**Selection by net spin moment per atom from crystals of space group P4/nmm**

The task in this entry is to find, among 12 crystals of space group P4/nmm, one whose net spin moment per atom is 1.60 μB within 0.07 μB. Each candidate is calculated separately with PBE in the unnamed plane-wave code.

Earlier calculations give the following values of mean nearest-neighbour distance for the candidates.

| candidate | mean nearest-neighbour distance (Å) |
|---|---|
| NdSbTe | 3.1693 |
| NdHS | 2.5490 |
| SmSbTe | 3.1627 |
| GdCuAs2 | 2.6947 |
| LiTiPbH6 | 1.8988 |
| ErCuAs2 | 2.6859 |
| YTiSi | 2.7910 |
| NaEuInHg | 3.3058 |
| TiCo | 2.5102 |
| BaSrTiRuO6 | 2.1435 |
| LiLaVO4 | 2.0246 |
| PrSbTe | 3.1717 |

I choose candidates with the help of earlier results for crystals of space group P4/nmm: in these, the mean nearest-neighbour distance and the net spin moment per atom mostly rise together, so a larger mean nearest-neighbour distance points to a larger net spin moment per atom.

1. Beginning with TiCo, I get 0.60 μB.
2. Too low. I therefore pick PrSbTe, whose mean nearest-neighbour distance is larger at 3.1717 Å, and obtain 0.67 μB.
3. To bring the value up I take NaEuInHg, whose mean nearest-neighbour distance of 3.3058 Å is larger. It yields 1.78 μB.

The search ends without a match. From the results so far and the rule that guided the search, the wanted crystal should have a mean nearest-neighbour distance between 3.1717 Å and 3.3058 Å, but none of the untried candidates falls in that range. The closest result was that of NaEuInHg, at 1.78 μB.